Which of 8 crystals of two elements has an estimated Vickers hardness of 5.81 GPa, within 0.10 GPa? I calculate the estimated Vickers hardness candidate by candidate with SevenNet-0 in SevenNet. Earlier calculations give the following bulk modulus for the candidates.

| candidate | structure | bulk modulus (GPa) |
|---|---|---|
| InN | zinc blende | 115.7 |
| Si9Ge | R3m | 90.8 |
| AlAs | zinc blende | 69.0 |
| Si7C | P-4m2 | 99.2 |
| SiGe3 | P-4m2 | 58.6 |
| GaAs | wurtzite | 58.2 |
| Si9Sn | I-4 | 79.0 |
| InSb | zinc blende | 37.8 |

In earlier results for crystals of two elements, the ones with a higher bulk modulus have mostly shown a higher estimated Vickers hardness. This guides which candidate I try next. I start with SiGe3. Its estimated Vickers hardness comes out as 3.58 GPa. The last value is too low. I continue with Si9Ge, whose bulk modulus of 90.8 GPa is higher, and get 6.91 GPa. From a straight line through the previous two points, I expect the target at a bulk modulus of roughly 80.2 GPa. I calculate Si9Sn (79.0 GPa), the nearest one left, and obtain 5.85 GPa. The result is close enough to 5.81 GPa, so this crystal is my answer.